### Finding a crystal with a wanted minimum direct gap among crystals that contain cadmium

Which of 16 crystals that contain cadmium has a minimum direct gap of 4.01 eV, within 0.10 eV? To find out, I calculated the minimum direct gap of the candidates one at a time with HSE06@PBE in GPAW 26.7.0. The calculations used crystal structures that had previously been relaxed with PBE. Below is the mean atomic mass of every candidate, which did not need to be calculated:

```
candidate	structure	mean atomic mass (u)
MgCdSiGeO6	R3	33
ZnCd3Te4	P-43m	114
CdSiO3	R32	38
MgZnCd2O4	Pm	47
CdS	NiAs type	72
Cd2As3I	C2/c	96
CdHClO	P6_3mc	41
CdAs2	Pna2_1	87
MgCdS2	P3m1	50
Cd4TeSe2S	Pm	96
ZnCd3Se2S2	Pm	78
MgCdGe2O6	R3	38
ZnCdHg2S4	Cm	88
Cd2B2O5	P-1	36
Sr3CdPtO6	R-3c	61
Zn3CdSe4	Amm2	78
```

Among crystals that contain cadmium, a higher mean atomic mass has mostly gone together with a smaller minimum direct gap in earlier results, and this guided the search.

1. For ZnCd3Se2S2, the first candidate, the result was 1.45 eV.
2. To bring the value up, the next crystal needed a lower mean atomic mass. I took MgCdSiGeO6, with 33 u, and the result was 4.50 eV.
3. The last two results, taken on a straight line, point to a mean atomic mass of about 40 u. With 41 u, CdHClO comes nearest of the remaining candidates, and its result was 3.84 eV.
4. That is too low, so I took a crystal with a lower mean atomic mass next: CdSiO3, with a mean atomic mass of 38 u. It gave 3.66 eV.
5. With CdSiO3 the result moved the wrong way, contrary to expectation from the mean atomic mass. Other factors evidently play a part, and I carried on with the search. To bring the value up, the next crystal needed a lower mean atomic mass. I took Cd2B2O5, with 36 u, and the result was 4.11 eV.

That result identifies the crystal I was looking for, and no further candidates were examined.